Among 11 crystals that contain iridium, a crystal is sought whose density of states near the Fermi level equals 0.914 states/eV per atom to within 0.030 states/eV per atom. Candidates are calculated one after the other with r2SCAN in the unnamed code. The crystal structures used here had previously been relaxed with PBE. The table below lists the candidates together with their mean atomic masses, which are already known.

```
candidate	structure	mean atomic mass (u)
KGdIr2S6	P4/mmm	77.31
Ni3IrSi4	Pm	60.08
IrMoO5	Amm2	52.60
LaIrSi3	I4mm	83.08
Ti4CrFe2Ir	R3m	68.42
NbCo3Ir3Mo	Pm	117.79
PtIr3SiGe3	Pm	127.21
Cu3Ir	R-3m	95.71
IrWO5	Amm2	65.15
Co3Ir	R-3m	92.25
NiCuIr	Fmm2	104.82
```

For crystals that contain iridium, earlier results indicate that the density of states near the Fermi level is mostly higher where the mean atomic mass is higher. The choice of the next candidate follows this. A first calculation for KGdIr2S6 yields 0.768 states/eV per atom. The result lies below the target. Moving to a higher mean atomic mass, the next candidate is Co3Ir, at 92.25 u, and it gives 0.893 states/eV per atom. The search is complete, since this crystal meets the target, 0.914 states/eV per atom.